The share of Se replaced by S at which Sb2Se3 (Pnma) reaches the wanted mean nearest-neighbour distance

For Sb2Se3 (Pnma), we want a mean nearest-neighbour distance of 2.5681 Å (within 0.0070 Å) and ask which share of Se replaced by S gives it. Calculations with PBE+D3(BJ) in VASP were used to find out. Our choice was restricted to the settings we could actually run, which were 0, 16.7, 58.3, 91.7 and 100 %.

At 91.7 %, the result is 2.5507 Å. That falls short of the target. To find out which direction helps, we made a second run at 100 % and got 2.5441 Å.

Drawing a straight line through the last two results puts the target near 69.8 %, so we ran the closest available setting, 58.3 %, and got 2.5866 Å. We could not find a setting that hits 2.5681 Å within the tolerance. It sits between the results of the neighbouring settings 58.3 % and 91.7 %. Of these, 91.7 % comes closest with 2.5507 Å. Drawing a straight line between them suggests the target would be reached at about 75.5 %.